Which of 9 crystals of four elements has a Young's modulus of 97 GPa, within 4 GPa? The Young's modulus is calculated for one candidate at a time, with PET-OMat-S in UPET 0.3.1.

We start from known values of the volume per atom. Earlier calculations give them for all candidates, as listed below.

```
candidate    structure  volume per atom (Å³)
ZrHfMo2O8         Pmmm                  10.7
Al4GaBAs6           Cm                  21.9
ScAl3In2N6        P31m                  13.0
Al4SbAsP2          R3m                  23.6
MgCd2Se2S         P3m1                  21.8
AlIn6As2P5         R3m                  26.5
Al3GaSbAs3         R3m                  25.2
Si6GeSn2C3          P1                  17.7
MnFe3Pd2Pt2       P4mm                  14.2
```

Among crystals of four elements, a larger volume per atom mostly goes with a lower Young's modulus. This follows from earlier results and guides the search.

First, Al3GaSbAs3 is calculated. The result is 90 GPa.

Too low. A crystal with a smaller volume per atom is next. Al4SbAsP2 has 23.6 Å³ and gives 92 GPa.

The value falls short of the target. Al4GaBAs6, whose volume per atom is smaller at 21.9 Å³, is calculated next. It gives 108 GPa.

The screening stops here with no hit. By the guiding rule and the data so far, the volume per atom of the wanted crystal should lie between 21.9 Å³ and 23.6 Å³. Among the untried candidates, none has a volume per atom in this window. The closest value came from Al4SbAsP2: 92 GPa.